This section asks which of 14 crystals of 5 elements reaches a band gap of 3.4 eV, to within 0.1 eV. Candidates are calculated one by one with PBEsol in VASP.

Earlier calculations provide the formation energy of the candidates. The following table summarises them.

| candidate | structure | formation energy (eV/atom) |
|---|---|---|
| Ga4In8Sb10PN | P3m1 | 0.0047 |
| Al3Ga4BAs4N4 | P3m1 | -0.2344 |
| ZrHfW2N4O4 | Cm | -1.7769 |
| YSc3Ga3In2P9 | P31m | -0.5931 |
| SrLi2TaNbO7 | P4/nmm | -2.8419 |
| Zn3Cd3Te4SeS | Pm | -0.4326 |
| Zr2HfSnSe2O6 | Fmm2 | -2.4931 |
| Ca2Fe2S2OF2 | I4/mmm | -2.0570 |
| K2Ag2SiGeO6 | C2 | -1.5898 |
| MgCuAgSiS4 | I-4 | -0.6974 |
| NaLi3ScNbN4 | Pm | -0.9535 |
| Ti2TaNbV4Si8 | Amm2 | -0.4366 |
| Sr4ZrHfSn2O12 | I4/m | -2.9033 |
| ZrTaNbVC4 | R3m | -0.6570 |

The choice of candidates rests on earlier results for crystals of 5 elements. In these, the band gap is mostly smaller where the formation energy is higher.

ZrHfW2N4O4 is calculated first. The result is 1.1 eV. Being below the target, this calls for a candidate with a lower formation energy. Sr4ZrHfSn2O12, at -2.9033 eV/atom, gives 3.4 eV. The result meets the target of 3.4 eV within the tolerance. This crystal is the one sought, and the search ends after two runs.